We look for a crystal among 12 crystals that contain nickel whose maximum atomic spin moment is 2.65 μB, to within 0.10 μB. Each candidate is calculated in turn with WC, using SIESTA 5.4.2. These calculations start from structures that had previously been relaxed with PBEsol.

The table below gives the density of states near the Fermi level of the candidates, as obtained in earlier calculations.

| candidate | DOS within 0.2 eV of the Fermi level (states/eV per atom) |
|---|---|
| Ni3Pd (Pmmm) | 1.637 |
| Ni3Pt (Cu3Au type) | 1.587 |
| Co2Ni2PdPt3 (P4mm) | 1.260 |
| Fe5Co4Ni (P4/mmm) | 0.923 |
| MnNi2Sn (Heusler) | 0.628 |
| FeCo2NiB2 (Fmm2) | 1.001 |
| Fe2CoNi2 (I4mm) | 0.901 |
| Ni2CuRu (R3m) | 1.289 |
| MnGaNi2 (I4/mmm) | 0.437 |
| Co4NiPd3 (Amm2) | 1.014 |
| Ni2PdPt (C2/m) | 1.480 |
| CoNi4 (C2/m) | 1.281 |

Among crystals that contain nickel, a higher density of states near the Fermi level has mostly gone together with a smaller maximum atomic spin moment in earlier results. The search uses this as a guide.

The first candidate is Ni3Pd, and its maximum atomic spin moment comes out as 0.71 μB.

To bring the value up, we go to a lower density of states near the Fermi level. The candidate FeCo2NiB2, at 1.001 states/eV per atom, gives 2.05 μB.

A straight line through the last two results places the target at a density of states near the Fermi level of about 0.716 states/eV per atom. The closest remaining candidate is MnNi2Sn (0.628 states/eV per atom), which gives 3.64 μB.

From a linear estimate through the last two results, the target lies near a density of states near the Fermi level of 0.860 states/eV per atom. The closest remaining candidate is Fe2CoNi2, at 0.901 states/eV per atom, which gives 2.47 μB.

According to the search rule and the results of the four runs made so far, the wanted density of states near the Fermi level lies between 0.628 states/eV per atom and 0.901 states/eV per atom. None of the crystals not yet tried lies in that range. The search therefore ends without a match, the closest result being that of Fe2CoNi2 at 2.47 μB.